## Identifying a crystal among crystals of two elements with a required minimum direct gap

The aim is to find, among 9 crystals of two elements, a crystal whose minimum direct gap is 1.48 eV to within 0.10 eV. Candidates are calculated one after another using PBEsol+U in Elk 10.4.9. The crystal structures had been relaxed beforehand with PBEsol.

Each candidate is listed below together with its known mean atomic mass.

\begin{tabular}{lr}
\hline
candidate & mean atomic mass (u) \\
\hline
CdS (zinc blende) & 72.2 \\
BeS (zinc blende) & 20.5 \\
ZnS (P6\_3mc) & 48.7 \\
SrO (rock salt) & 51.8 \\
ZnTe (P6\_3mc) & 96.5 \\
ZnTe (zinc blende) & 96.5 \\
ZnO (rock salt) & 40.7 \\
CaO (rock salt) & 28.0 \\
MgS (zinc blende) & 28.2 \\
\hline
\end{tabular}

For crystals of two elements, previous results indicate that the minimum direct gap is mostly smaller where the mean atomic mass is higher. The choice of candidates is guided accordingly.

The first candidate is SrO, with a minimum direct gap of 3.27 eV. Since the value exceeds the target, the next candidate has a higher mean atomic mass. This is ZnTe (zinc blende) (96.5 u), which yields 1.46 eV. This candidate satisfies the target within the tolerance, which completes the search after two runs.